Finding the biaxial strain in the (001) plane that gives ZnCd3Te4 (Cm) a target mean nearest-neighbour distance

I look for the biaxial strain in the (001) plane that gives ZnCd3Te4 (Cm) a mean nearest-neighbour distance of 2.697 Å, within 0.003 Å. Method: bond-order, run in LAMMPS. My choice is limited to -3, -1.5, 0, +1.5 and +3 %.

I start at 0 %. It gives 2.709 Å.

The value so far is too high. Since stretching a crystal usually moves its atoms apart, I moved to -3 %, which gave 2.682 Å.

A linear estimate gives about -1.3 %. I take -1.5 %, the nearest setting, and get 2.696 Å.

This result is within the tolerance, so no further runs are needed.